We look for a crystal with an ionisation energy of 8.618 eV, give or take 0.100 eV, among 11 films with (100) faces. Each candidate is calculated in turn with PBEsol+D3(BJ) in GPAW 26.7.0. All structures used here were first relaxed with PBEsol. The candidates and their band gap, as known from earlier calculations, are these:

```
candidate,crystal structure,film,band gap (eV)
SiGeO4(100),C2/m,13.1 Å,0.162
InAgSe2(100),P4/nmm,7.9 Å,0.169
GaIn2Sb3(100),I-4m2,9.0 Å,0.493
ZnSiO3(100),C2/m,5.9 Å,2.561
AlGa3O6(100),–,"12 Å, Al at the surface",2.556
AlGa2P3(100),I-4m2,7.7 Å,1.228
MgCdSe2(100),Pmn2_1,8.5 Å,2.005
SnSiO4(100),Pmn2_1,5.9 Å,1.412
GaIn4P5(100),Imm2,8.2 Å,1.226
SiO2(100),rutile,10.5 Å,4.701
Ga3InO6(100),–,"12 Å, In at the surface",2.127
```

Earlier results suggest a useful rule for films with (100) faces: those with a larger band gap mostly have a higher ionisation energy. The search followed this rule. First we calculate GaIn4P5(100) and obtain 5.268 eV. Too low, so we move to a larger band gap. The candidate SiO2(100) has 4.701 eV and gives 8.596 eV. This is within the tolerance of the target value, so this crystal is the one we wanted and no further candidates need to be checked.